Which of the crystals with the half-Heusler structure has the wanted mean nearest-neighbour distance?

I searched 9 crystals with the half-Heusler structure for one with a mean nearest-neighbour distance of 2.61 Å, allowing 0.02 Å either way. The mean nearest-neighbour distance of each candidate came from a separate PBEsol calculation in the unnamed plane-wave code.

For each candidate, the mean atomic mass is already known, as listed below.

| candidate | mean atomic mass (u) |
|---|---|
| PdWSi | 106.1 |
| ScPtBi | 149.7 |
| MnPdSb | 94.4 |
| MgCuSn | 68.9 |
| NiSiC | 32.9 |
| ZnAlC | 34.8 |
| MnNiSb | 78.5 |
| RuWSi | 104.3 |
| MnPtSb | 123.9 |

Among crystals with the half-Heusler structure, a higher mean atomic mass has mostly gone with a larger mean nearest-neighbour distance in earlier results. I used that to guide the choice. The first candidate is ScPtBi, and its mean nearest-neighbour distance comes out at 2.79 Å. The result is above the target. I therefore moved to a crystal with a lower mean atomic mass, namely PdWSi (106.1 u), which gives 2.53 Å. From a linear estimate based on the last two results, a mean atomic mass of about 119.5 u is needed. Among the remaining crystals MnPtSb, at 123.9 u, is nearest to that. It gives 2.66 Å. So the search ends here with no hit. It is worth seeing how that conclusion is reached. The results and the guiding rule together say the wanted crystal should have a mean atomic mass between 106.1 u and 123.9 u, and when I checked the candidates we had not run yet, none of them fell between those values. The closest result was MnPtSb's, at 2.66 Å.